This section describes a search for the strain along [001] under uniaxial stress that brings the uniaxial stress of Sc2InN3 (I4/mmm) to 5.8 GPa, with a tolerance of 0.7 GPa. All runs use PBEsol in ABINIT 10.8.3. The available settings are limited to -2.4, -1.2, +1.2 and +2.4 %, and no runs are possible at other values.

The search is started at −2.4 %, where −7.5 GPa is found.
The next setting is +1.2 %, since the value so far is too low and more stretching needs more tensile stress. The run with +1.2 % returns 3.1 GPa.
A straight line through the last two runs reaches the target at about +2.1 %. The nearest available setting, +2.4 %, is used next and gives 5.8 GPa.
This result is accepted as within the tolerance, and the search is concluded.